### Finding the biaxial strain in the (001) plane that gives W3Si5Ge (Fmm2) the wanted volume per atom

The goal is a volume per atom of 14.615 Å³ for W3Si5Ge (Fmm2), within 0.050 Å³. We vary the biaxial strain in the (001) plane and calculate each setting with PET-MAD-S 1.6 in UPET 0.3.1. We pick the answer from 0, +1.5, +3 and +4.5 %, because those are the only settings we can run.

We begin with 0 %, which gives 13.617 Å³.
The current value is too low. Physics tells us that stretching a crystal usually gives it more volume. On that basis we pick +3 % next and get 14.297 Å³.
A straight line through the last two points meets the target at roughly +4.4 %. At +4.5 %, the nearest setting, we get 14.650 Å³.
This meets the target of 14.615 Å³ within the tolerance, which ends the search after three runs.